This section looks for the biaxial strain in its plane that gives MoO3 (single layer) a minimum direct gap of 2.73 eV, within 0.02 eV. All runs use LDA in Quantum ESPRESSO. The crystal structures had been relaxed with PBEsol before these calculations. Calculations are available only at 0, +0.75, +1.5 and +3 %.

At 0 %, the first run gives 2.53 eV. The first run used an extreme setting. Its value was too low. Only settings on one side remain. The next run uses +0.75 %. It gives 2.63 eV.

A linear estimate from the last two runs puts the target near +1.50 %. The closest setting that can be used is +1.5 %. The run there gives 2.74 eV. The tolerance is met. The search took three runs in total.